At which biaxial strain in the (001) plane does the density of SrSe (rock salt) reach 4.38 g/cm³, within 0.02 g/cm³? Calculations with optB88-vdW in CP2K 2026.2 answer this. The runs are limited to -3, -1.5, 0, +1.5 and +3 %.

A run at -1.5 % comes first. It gives 4.60 g/cm³.

The current value is too high. The next setting follows from physics, because stretching a crystal usually lowers its density. We choose +1.5 %. It yields 4.37 g/cm³.

The result lies within the tolerance. No further runs are needed.

Exactly 4.38 g/cm³ would fall at about +1.37 %, interpolated between the runs.